At which strain along [0001] under uniaxial stress does the minimum optical phonon frequency of HfN (NiAs type) come to 135.66 cm⁻¹, to within 0.50 cm⁻¹? Calculations with PBE in CP2K 2026.2 are used to answer this. Calculations are available only at the following settings: -1.6, -0.8, 0, +0.8 and +1.6 %.

The first run, at -1.6 %, gives 137.88 cm⁻¹. At the extreme setting used first, the value was too high. This leaves only the settings on one side to be tried. The run at -0.8 % gives 135.50 cm⁻¹. This value meets the target of 135.66 cm⁻¹ within the tolerance, which concludes the search. By interpolation between the results, the setting for exactly 135.66 cm⁻¹ is estimated at about -0.854 %.